The aim is to identify, among 12 crystals of three elements, one with a minimum direct gap of 0.70 eV within 0.08 eV, and to this end the candidates are calculated one at a time with PBEsol+D3(BJ) in Quantum ESPRESSO 7.5. The calculations start from crystal structures that had already been relaxed with PBEsol.

Each candidate's mean atomic mass is available beforehand and is given in the following table.

```
candidate         mean atomic mass (u)
MgSiSb2 (Pna2_1)                    74
Cd4TeSe3 (Pmm2)                    102
Cd3SeS2 (P3m1)                      80
KLaS2 (R-3m)                        61
Mg3CdF8 (Cmmm)                      28
LiCuS2 (Pnnm)                       34
Mg3ZnS4 (C2/m)                      33
CaCd2P2 (P-3m1)                     65
Ga2InN3 (Cmc2_1)                    49
B4Sb3As (I-42m)                     60
Zn2SeS (P3m1)                       60
Zn7Se3S4 (R3m)                      59
```

The choice of candidates is guided by earlier results for crystals of three elements, in which the minimum direct gap is mostly smaller where the mean atomic mass is higher.

The first candidate is Zn2SeS, and its minimum direct gap is calculated to be 1.47 eV.

The result is too high, so a candidate with a higher mean atomic mass is needed, and CaCd2P2, at 65 u, gives 0.85 eV.

Because the value exceeds the target, MgSiSb2 is tried next, since its mean atomic mass of 74 u is higher. It returns 0.96 eV.

Contrary to what the rule of thumb suggests, the value for MgSiSb2 lies further from the target, and the mean atomic mass clearly does not account for everything. The search proceeds nonetheless. With the value too high, the next choice is Cd3SeS2, which has a higher mean atomic mass of 80 u and gives 0.66 eV.

This is accordingly the crystal that the search set out to find.